### Screening crystals that contain sodium for a target mean nearest-neighbour distance

Among 10 crystals that contain sodium, I looked for one with a mean nearest-neighbour distance of 1.95 Å within 0.04 Å, calculating the mean nearest-neighbour distance with MACE-MPA-0 in MACE 0.3.16 for one candidate at a time.

The mean atomic mass of each candidate is already known and is listed in the table below.

| candidate | structure | mean atomic mass (u) |
|---|---|---|
| Na3LiNb2Sb2O12 | R3 | 34.86 |
| NaCu4O4 | P-3m1 | 37.91 |
| NaCu2AuHg2I8 | F222 | 125.96 |
| NaGa2Cd | Heusler | 68.71 |
| NaLiZrMoO6 | R3 | 31.31 |
| Na6GeSe | P-6m2 | 36.19 |
| KNaTe2H2 | Pm | 53.22 |
| NaCaSb | P4/nmm | 61.61 |
| NaEuGa6 | P4/mmm | 74.16 |
| NaBiP2Se6 | P2_1 | 76.77 |

I chose candidates using a trend seen in earlier results for crystals that contain sodium: those with a higher mean atomic mass mostly also have a larger mean nearest-neighbour distance.

I started the search with KNaTe2H2, whose mean nearest-neighbour distance came out as 2.14 Å. The value exceeds the target. I therefore chose a candidate with a lower mean atomic mass, namely NaCu4O4 (37.91 u), and obtained 1.97 Å. The crystal thus meets the criterion, and the search was complete after two runs.